# The volume per atom of ZrHf2Si3N8 (P1) as a function of the biaxial strain in the (010) plane

The question is at which biaxial strain in the (010) plane the volume per atom of ZrHf2Si3N8 (P1) reaches 11.27 Å³, within 0.03 Å³. Calculations with MACE-MPA-0+D3(BJ) in MACE 0.3.16 provide the answer. Calculations are available only at -2, -1, 0, +1 and +2 %, so the search is confined to these settings.

A first run at 0 % produces 11.40 Å³. It is known that stretching a crystal usually gives it more volume. As the result so far was too high, the search continued with -2 %, yielding 11.12 Å³. A linear estimate based on the two most recent runs places the target near -0.9 %, so the next calculation is made at -1 %, the closest available setting. It yields 11.26 Å³. This lies within the tolerance, and the search ended there.